The aim is to locate the share of Ti replaced by Hf for which the mean nearest-neighbour distance of Ti3Nb2C2N3 (Imm2) comes to 2.141 Å within 0.005 Å, using PBEsol in VASP 6.6.1. Runs are only possible at 0, 33.3, 66.7 and 100 %, so the answer has to come from one of those settings.

At 100 %, the first result is 2.231 Å.

The first run used the setting at the very end of the range, and its result was too high, so the search continued with the settings on the only side left, beginning with 33.3 %. It gave 2.167 Å.

Drawing a straight line through the two most recent points puts the target near 6 %, so the next run is at 0 %, the closest setting available, and it yields 2.139 Å.

That meets the target within the tolerance, so we can stop here.